## Finding a target density among crystals that contain tellurium

This search goes through 12 crystals that contain tellurium until one reaches a density of 3.7 g/cm³ within 0.2 g/cm³. Calculations use PET-OMat-S in UPET 0.3.1, one candidate at a time.

The candidates and their known mean atomic masses are listed here.

| candidate | structure | mean atomic mass (u) |
|---|---|---|
| Ge2TeS | R-3m | 76.2 |
| AlIn3Cu2Au2Te8 | C2 | 119.6 |
| LiMgAgTe2 | C2/m | 78.9 |
| Zn5Te3Se2 | R3m | 86.8 |
| Mo3Te | Fm-3m | 103.9 |
| Li2CuTeS3I | Cm | 53.5 |
| Mg7ZnTe2Se6 | Amm2 | 60.3 |
| Cd3HgTe4 | Cm | 131.0 |
| Hg4TeSe3 | P-43m | 145.9 |
| PdSnTe2S2 | P2/m | 90.7 |
| YGa3Te4 | I422 | 101.1 |
| CoNiTe2 | R-3m | 93.2 |

Among crystals that contain tellurium, a higher mean atomic mass has mostly gone with a higher density in earlier results. The search uses this to pick candidates.

We start with Zn5Te3Se2. Its density comes out as 5.3 g/cm³.

Above the target, so the search turns to a lower mean atomic mass. Mg7ZnTe2Se6, at 60.3 u, yields 3.5 g/cm³.

This is the crystal the search was looking for.